I sought the biaxial strain in the (11-20) plane at which the mean nearest-neighbour distance of BN (wurtzite) comes to 1.564 Å with a tolerance of 0.001 Å, running PET-OMAD-S calculations in UPET 0.3.1 at several settings. The available data are limited to the settings -1.6, -0.8, 0, +0.8 and +1.6 %.

A first calculation at 0 % yields 1.559 Å. The value so far is too low. Since stretching a crystal usually moves its atoms apart, I move to +1.6 %, which gives 1.564 Å. I thus arrive at +1.6 %, where the value of 1.564 Å satisfies the target of 1.564 Å.